# Which biaxial strain in the (001) plane gives Mn2ZnAl4Ni (Pmmm) the wanted density

The target was a density of 5.365 g/cm³ for Mn2ZnAl4Ni (Pmmm), within 0.009 g/cm³, reached by varying the biaxial strain in the (001) plane. The calculations used SevenNet-0 in SevenNet. Runs were possible only at -4.5, -3, -1.5 and 0 %.

The search started at 0 %, which gave 5.276 g/cm³.

The last value came out too low. As stretching a crystal usually lowers its density, the appropriate side was clear, and -1.5 % produced 5.311 g/cm³.

A straight line through the two latest runs gave about -3.8 % for the target, so the next run was at -4.5 %, the closest available. It gave 5.455 g/cm³.

A linear estimate from the last two runs put the target near -2.6 %. The run at -3 %, the closest setting available, gave 5.369 g/cm³.

The result fell inside the tolerance, so no further runs were made. The search took four runs.